Among 8 crystals with the rock-salt structure, we look for one whose effective electron mass comes to 0.29 mₑ, with a tolerance of 0.01 mₑ. We compute the effective electron mass candidate by candidate, using PBE in Elk. Before these calculations, we relax the crystal structures with r2SCAN.

Earlier calculations supply the band gap for all candidates, and I list them here.

```
candidate,band gap (eV)
AgCl,0.91
NaI,3.67
MgO,4.86
KBr,4.43
KI,3.94
MgS,2.79
RbI,3.85
MgSe,1.79
```

Among crystals with the rock-salt structure, a larger band gap mostly goes with a larger effective electron mass, according to earlier results. This guides which candidate I pick next.

We start with RbI, whose effective electron mass comes out at 0.34 mₑ.

To bring the result down, we look for a crystal with a smaller band gap. MgSe, at 1.79 eV, gives 0.29 mₑ.

That is close enough to 0.29 mₑ, and the search ends with this crystal.